At which biaxial strain in the (001) plane does the band gap of Si5SnC6 (Cm) reach 1.046 eV, within 0.020 eV? We answer this with r2SCAN calculations in the unnamed plane-wave code. Structures come from an earlier relaxation with PBEsol. Runs are restricted to -1.2, 0, +1.2 and +2.4 %, and no other settings can be requested.

Starting at 0 %, the result is 1.204 eV. Too high, but one run alone gives no direction. A second run at +1.2 % gives 1.349 eV. A straight line through the last two runs reaches the target at about -1.3 %. The nearest available setting is -1.2 %, which gives 1.058 eV. This matches the target of 1.046 eV within tolerance. The search stops after three runs.

For reference, the runs described above are listed here in order of execution.

| strain (%) | band gap (eV) |
|---|---|
| 0 | 1.204 |
| 1.2 | 1.349 |
| -1.2 | 1.058 |